**Exercise: screening crystals of space group Cm that contain selenium for a target band gap**

There are 8 candidates, all of them crystals of space group Cm that contain selenium. We want one with a band gap of 1.929 eV, accurate to 0.060 eV. The calculations use LDA, run in GPAW. Before starting, we collect the mean nearest-neighbour distance of each candidate. These results come from earlier calculations and appear in the table below.

```json
[
  {"candidate": "Hg4Se3S", "mean nearest-neighbour distance (Å)": 2.58},
  {"candidate": "Cd4Se3S", "mean nearest-neighbour distance (Å)": 2.55},
  {"candidate": "Ga4Se3S", "mean nearest-neighbour distance (Å)": 2.40},
  {"candidate": "Na2In2SeS3", "mean nearest-neighbour distance (Å)": 2.67},
  {"candidate": "Be2TeSe", "mean nearest-neighbour distance (Å)": 2.25},
  {"candidate": "Zn4Se3S", "mean nearest-neighbour distance (Å)": 2.35},
  {"candidate": "Hg4TeSe3", "mean nearest-neighbour distance (Å)": 2.64},
  {"candidate": "W2Se3S", "mean nearest-neighbour distance (Å)": 2.44}
]
```

For crystals of space group Cm that contain selenium, earlier results link the mean nearest-neighbour distance to the band gap. A larger mean nearest-neighbour distance mostly comes with a smaller band gap. The search follows this trend.

1. The search begins with Hg4TeSe3, which gives 0.000 eV.
2. That value is too low. A smaller mean nearest-neighbour distance should help, so we try Be2TeSe (2.25 Å). The result is 1.919 eV.

The result agrees with the target 1.929 eV within the tolerance. The search ends with this crystal after two runs.